Which of 9 crystals that contain thorium has an elastic constant C13 of 43 GPa, within 3 GPa? Elastic constant C13 is calculated for one candidate at a time with SevenNet-l3i5 in SevenNet 0.13.0.

Values of the mean nearest-neighbour distance, known from earlier calculations, are:

\begin{tabular}{lr}
\hline
candidate & mean nearest-neighbour distance (Å) \\
\hline
ThPTe (P4/nmm) & 3.03 \\
ThAsTe (P4/nmm) & 3.12 \\
Th5Sn3 (P6\_3/mcm) & 3.23 \\
Th2Ag (I4/mcm) & 3.13 \\
ThTeO (P4/nmm) & 2.72 \\
ThMn2Ge2 (I4/mmm) & 2.58 \\
ThPt2Si2 (Fmmm) & 2.60 \\
ThNi2P2 (P4/nmm) & 2.46 \\
Th2Al (I4/mcm) & 3.10 \\
\hline
\end{tabular}

Earlier results for crystals that contain thorium show that those with a larger mean nearest-neighbour distance mostly have a lower elastic constant C13. This guides the choice of candidates. Candidate 1: ThNi2P2, result 136 GPa. Since the value is above the target, Th2Ag is chosen for its larger mean nearest-neighbour distance (3.13 Å). Result: 62 GPa. This is too high, so a crystal with a larger mean nearest-neighbour distance is next: Th5Sn3, with 3.23 Å. It gives 44 GPa. This is the crystal being searched for, and the search ends.